Task: find the biaxial strain in the (10-10) plane at which SiSn3O8 (R-3) has a band gap of 1.17 eV ± 0.04 eV, using PBE in VASP. Only -3, -1.5, 0, +1.5 and +3 % are available as settings for the runs.

At +3 %, the first result is 0.54 eV. The first run used an end setting of the range and its result was too low, so only settings on one side remain. The next is +1.5 %, which gives 0.75 eV. A linear estimate based on the last two runs gives about -1.5 %. The closest setting available is -1.5 %, with 1.18 eV. The target is met at -1.5 %, with 1.18 eV, after three runs in total.